# Finding the right pressure for the minimum direct gap of Cu2O (Pn-3m)

The question was at which pressure the minimum direct gap of Cu2O (Pn-3m) reaches 0.723 eV, to within 0.010 eV. I've tried to answer it with WC calculations in FLEUR. The structures had already been relaxed with r2SCAN before any of these calculations. We can run at 0, 4, 8, 12 and 16 GPa, but not at anything in between or beyond those.

The first run, at 0 GPa, gave 0.520 eV. The first run used a setting at one end of the range, and its result was too low. That leaves only the settings on one side, so I tried 8 GPa next, which gave 0.652 eV. A linear estimate from the last two points puts the target at roughly 12.3 GPa, so the next run was at 12 GPa, the closest available setting, giving 0.717 eV. That falls within the tolerance, so no further runs were needed.